The question here is at which biaxial strain in the (0001) plane the in-plane stress of PBr3 (P6_3) reaches -0.054 GPa, within 0.009 GPa. It is answered with PET-OMat-S+D3(BJ) calculations in UPET. For this question the available runs cover -1, -0.5, +0.5 and +1 % only.

At -1 %, the starting point, the calculation yields -0.073 GPa.
Given that more stretching needs more tensile stress, a result that is too low calls for a move toward +0.5 %. The run there gives 0.057 GPa.
The results at -1 % and +0.5 % enclose the target. The run at -0.5 %, which lies between them, comes out at -0.048 GPa.
This result lies within the tolerance, and the search ends.
An interpolation between the runs places the exact value of -0.054 GPa at roughly -0.620 %.